The question here is at which share of Pb replaced by Al the maximum zone-centre vibration frequency of Pb (fcc) reaches 323 cm⁻¹, within 10 cm⁻¹. We answer it with PBEsol calculations in VASP. Runs can be done at 0, 25, 50, 75 and 100 %, but not at any setting in between or beyond.

At 75 %, the first result is 207 cm⁻¹. Since the result is too low and the direction is not yet known, we make a second run at 50 %. The result is 178 cm⁻¹. That moved away from the target, so we turn around and try 100 %, which gives 324 cm⁻¹. This lies within the tolerance, and we stop here after three runs. Between the runs, an interpolated estimate for exactly 323 cm⁻¹ is about 99.8 %.